Task: among 10 crystals of space group F-43m, find one whose longitudinal speed of sound is 8.7 km/s, within 0.1 km/s. The longitudinal speed of sound comes from PET-OMat-S calculations in UPET, done one at a time. The candidates and their known mean atomic masses are as follows.

```
candidate   mean atomic mass (u)
TiMnAlPt                      81
AlCo4W                        74
TiNbAlMo                      66
SiGe5N8                       36
GeSnO4                        43
YMgCdAu                      106
LuAlNiRe                     112
AlNiRhRu                      72
BeWO4                         43
LiInCo4Se8                    71
```

The search relies on a trend seen in earlier results for crystals of space group F-43m. Those with a higher mean atomic mass mostly have a lower longitudinal speed of sound. YMgCdAu is calculated first. The result is 3.4 km/s. Since the value is too low, SiGe5N8 is chosen next for its lower mean atomic mass, 36 u. It gives 8.6 km/s. This crystal meets the target, which ends the search after two runs.